Which of these 15 point defects in crystals that contain arsenic has a change in volume per atom of 1.6 %, within 0.3 %? To find out, I calculate the change in volume per atom for one candidate at a time with PBE in VASP.

Earlier calculations give the distance to the site's neighbours for every candidate, as follows:

| candidate | crystal structure | defect | mean distance to neighbours (Å) |
|---|---|---|---|
| Al3GaSb2As2 | Fmm2 | Ge-doped, cell of 32 atoms | 2.652 |
| CdGeAs2 | Amm2 | 25% In | 2.718 |
| CuAsS | Pnma | Co-doped, cell of 24 atoms | 2.249 |
| TiAs | P6_3/mmc | Sn-doped, cell of 32 atoms | 2.793 |
| Al5SbAs3P | R3m | C-doped, cell of 40 atoms | 2.044 |
| NaLiFe2As2 | P4mm | P-doped, cell of 24 atoms | 2.207 |
| In4As3P | P-42m | 8.33% S, +1.6% biaxial strain in the (001) plane | 2.709 |
| Ga5As2PN2 | Cm | 20% Si | 1.768 |
| Al3InAs2P2 | Pm | S-doped, +2.4% biaxial strain in the (001) plane, cell of 32 atoms | 2.559 |
| Ga4In3As2P5 | Cm | 16.7% Sn | 2.626 |
| LiZnFe2As2 | P4mm | In-doped, cell of 24 atoms | 2.772 |
| Li4Zn4As3P | P-43m | Te-doped, cell of 24 atoms | 2.818 |
| Al2In2SbAs2P | Pm | 25% Mg | 2.706 |
| SrMg2As2 | P-3m1 | 25% In, −3% biaxial strain in the (0001) plane | 2.843 |
| GaInSbAs | R3m | 25% Sn | 2.735 |

For point defects in crystals that contain arsenic, earlier results suggest that the distance to the site's neighbours and the change in volume per atom mostly rise together: a larger distance to the site's neighbours tends to mean a larger change in volume per atom. I chose the candidates with this in mind. The first candidate was GaInSbAs with 25% Sn, with a change in volume per atom of 3.0 %. That is too high, so the next candidate has a smaller distance to the site's neighbours: Ga4In3As2P5 with 16.7% Sn, with 2.626 Å. It gave 1.2 %. The linear estimate from the last two results is a distance to the site's neighbours of about 2.650 Å. The remaining candidate nearest to that is Ge-doped Al3GaSb2As2, at 2.652 Å, and it gave 0.7 %. Against the rule of thumb, Ge-doped Al3GaSb2As2 took the result further from the target. So the distance to the site's neighbours is only part of the picture, and the search continues. Since the result is below the target, I moved to a larger distance to the site's neighbours and took CdGeAs2 with 25% In (2.718 Å), which gave 1.3 %. That matches the target of 1.6 % within the tolerance, so this is the crystal I was looking for. It took four runs to find it.